Using PET-OMat-S in UPET 0.3.1, we went through 12 germanium vacancies in crystals that contain carbon one candidate at a time, looking for one with a defect formation energy of 1.08 eV, within 0.20 eV. The maximum shift of a host atom of each candidate is known from earlier calculations and is listed below.

```
candidate,crystal structure,defect,max. shift of a host atom (Å)
Si5Ge4Sn3C4,P3m1,"Ge vacancy (site 4 of 4), cell of 47 atoms",0.46
Si2GeC3,P3m1,"Ge vacancy, cell of 23 atoms",0.15
GePb3C2,P3m1,"Ge vacancy, cell of 23 atoms",0.71
Ge7C,R3m,"Ge vacancy (site 1 of 3), −1.6% biaxial strain in the (111) plane, cell of 31 atoms",0.55
Si2Ge5C,P3m1,"Ge vacancy (site 3 of 5), cell of 31 atoms",0.49
Ge4SnC,P3m1,"Ge vacancy (next to 4 Ge), cell of 23 atoms",1.90
Si4Ge2SnC3,P3m1,"Ge vacancy (3-fold site), cell of 29 atoms",0.46
Si3GeC2,Cmc2_1,"Ge vacancy, cell of 23 atoms",0.38
Ge2PbC3,P3m1,"Ge vacancy (site 2 of 2), cell of 23 atoms",0.33
Ge3C,P3m1,"Ge vacancy (site 2 of 6), cell of 31 atoms",0.49
Si3Ge3SnC,R3m,"Ge vacancy (site 1 of 3), cell of 31 atoms",0.31
GeSiC2,R3m,"Ge vacancy, cell of 27 atoms",0.17
```

We are guided by earlier results for germanium vacancies in crystals that contain carbon, in which a larger maximum shift of a host atom mostly came with a lower defect formation energy.

1. The search starts with the Ge vacancy in Si2Ge5C, which gives 2.51 eV.
2. This is too high, so we turn to a crystal with a larger maximum shift of a host atom: the Ge vacancy in GePb3C2, whose maximum shift of a host atom is 0.71 Å. It gives -1.52 eV.
3. The last two results, joined by a straight line, suggest a maximum shift of a host atom of about 0.57 Å. Among the remaining crystals, the Ge vacancy in Ge7C with 0.55 Å is closest. Its result is 1.06 eV.

This is within the tolerance of the target value, so this crystal is the one we were looking for, found after three runs.